# Selection among films with (100) faces by electron affinity

Candidates are calculated one after another until one has an electron affinity of 1.6 eV, within 0.1 eV. The pool holds 8 films with (100) faces. The method is r2SCAN+D3(BJ) in the unnamed code. The crystal structures had been relaxed beforehand with PBEsol.

The band gap of every candidate is known from earlier calculations. It is listed below.

| candidate | crystal structure | film | band gap (eV) |
|---|---|---|---|
| Zn5Se2S3(100) | C2 | 17.3 Å | 1.8 |
| Mg2SiSnN4(100) | I-4 | 11.8 Å | 0.2 |
| MgZn2Te3(100) | – | 11 Å, Te at the surface | 2.3 |
| Mg5Zn10Te9Se6(100) | – | 11 Å, Se at the surface | 2.1 |
| AlIn2Sb2As(100) | Imm2 | 6.6 Å | 0.3 |
| Mg5Zn10Te9S6(100) | – | 11 Å, S at the surface | 1.9 |
| Sr2ZrTiO6(100) | I4/m | 5.6 Å | 4.1 |
| AlIn4As3P2(100) | I-4m2 | 8.4 Å | 1.4 |

Among films with (100) faces, a larger band gap mostly goes with a smaller electron affinity. This rule comes from earlier results. It is used to pick the next candidate. For Zn5Se2S3(100), the first candidate, the electron affinity is 4.2 eV. The value is too high. The search moves to a larger band gap. For Sr2ZrTiO6(100), with 4.1 eV, the result is 1.6 eV. The crystal matches the target within the tolerance. No further candidates are needed.